### Selection by formation energy within a set of crystals that contain tungsten

Among 9 crystals that contain tungsten, which one has a formation energy of 0.293 eV/atom? The tolerance is 0.020 eV/atom. Candidates are calculated one after another with r2SCAN in GPAW. The known mean atomic mass of each candidate is given in the following table.

| candidate | mean atomic mass (u) |
|---|---|
| W2SiGeTe8 (Pmmm) | 124.10 |
| WMoN2 (Pmma) | 76.95 |
| WMoO6 (P4/nmm) | 46.97 |
| NbW2Mo (Pm) | 139.13 |
| ZrTiW2Si4 (Pmm2) | 77.39 |
| TaW5N6 (Pm) | 98.68 |
| VWSi4 (Cmmm) | 57.85 |
| TiAl4W (Amm2) | 56.61 |
| ReW7 (P-4m2) | 184.14 |

The choice of candidates follows a trend seen in earlier results for crystals that contain tungsten. In these, a higher mean atomic mass usually comes with a higher formation energy.

The first candidate is TiAl4W. Its formation energy comes out as -0.242 eV/atom.

The result falls short of the target. So we choose TaW5N6, whose mean atomic mass is higher at 98.68 u. Its result is -0.352 eV/atom.

Contrary to expectation, TaW5N6 moved the result away from the target. The mean atomic mass is only a rough guide. To bring the value up toward the target, a higher mean atomic mass was tried: W2SiGeTe8, at 124.10 u, which gave 0.289 eV/atom.

This crystal fulfils the target of 0.293 eV/atom. The search is complete.